Which of 11 crystals of space group C2/m that contain tellurium has a density of states near the Fermi level of 0.44 states/eV per atom, within 0.02 states/eV per atom? We calculate the density of states near the Fermi level with PBEsol in Quantum ESPRESSO 7.5, one candidate at a time. Our starting point is the mean atomic mass of each candidate, listed below.

```json
[
  {"candidate": "Hg2Pb3Te5", "mean atomic mass (u)": 166.1},
  {"candidate": "TaTe2", "mean atomic mass (u)": 145.4},
  {"candidate": "IrTe2", "mean atomic mass (u)": 149.1},
  {"candidate": "Hg2TeSe", "mean atomic mass (u)": 151.9},
  {"candidate": "V2TeSe", "mean atomic mass (u)": 77.1},
  {"candidate": "PdPtTe4", "mean atomic mass (u)": 135.3},
  {"candidate": "LiCuAgTe2", "mean atomic mass (u)": 86.7},
  {"candidate": "V3Te4", "mean atomic mass (u)": 94.7},
  {"candidate": "Nb2Te3", "mean atomic mass (u)": 113.7},
  {"candidate": "Ni3Te4", "mean atomic mass (u)": 98.1},
  {"candidate": "GaInTe3", "mean atomic mass (u)": 113.5}
]
```

For crystals of space group C2/m that contain tellurium, earlier results link a higher mean atomic mass to a lower density of states near the Fermi level in most cases. We let this steer the search.

The first candidate is IrTe2. It gives 0.20 states/eV per atom. The value is too low. Next comes Nb2Te3, whose mean atomic mass of 113.7 u is lower, and it gives 0.64 states/eV per atom. A linear estimate from the last two results points to a mean atomic mass of about 129.8 u. We take PdPtTe4, at 135.3 u the closest remaining candidate, and obtain 0.45 states/eV per atom. With this crystal the search is complete after three runs, since it is the one we are looking for.